Screening films with (001) faces for a target electron affinity

Which of 14 films with (001) faces has an electron affinity of 0.915 eV, within 0.100 eV? The electron affinity is calculated with PBE in SIESTA 5.4.2, one candidate at a time. Geometries come from an earlier relaxation with PBEsol.

Earlier calculations give the band gap of each candidate:

```
candidate        crystal structure                    film  band gap (eV)
SnSO(001)                    P2_13                  11.5 Å           1.01
SnF2(001)               P2_12_12_1                  12.4 Å           3.52
Zn3W3S4O8(001)                   –   7 Å, S at the surface           1.89
Pb3Te2Se(001)                 Immm                  13.4 Å           0.41
MgGeO3(001)                   C2/c                   7.6 Å           1.87
Zn3W3Se4O8(001)                  –  7 Å, Se at the surface           0.32
ZrO2(001)                 P4_2/mnm                   6.5 Å           3.95
WPbO4(001)                  I4_1/a                   6.0 Å           2.63
NaSi2(001)                  P4_132                   6.4 Å           0.22
Na3AlP2(001)                  Ibam                   6.7 Å           0.99
NaVO3(001)                    C2/c                   8.3 Å           2.76
BaLa2ZrO6(001)              P2_1/c                  12.0 Å           2.97
RuWO4(001)                 P-42_1m                   5.7 Å           0.42
CaMoO4(001)                 I4_1/a                   5.7 Å           3.55
```

Among films with (001) faces, earlier results show that a larger band gap mostly goes with a smaller electron affinity, and the choice follows this.

1. Starting with Na3AlP2(001) gives 2.685 eV.
2. Since the result exceeds the target, BaLa2ZrO6(001) follows, with a larger band gap of 2.97 eV, and yields 0.945 eV.

This crystal is the one sought, matching 0.915 eV. The search ends after two runs.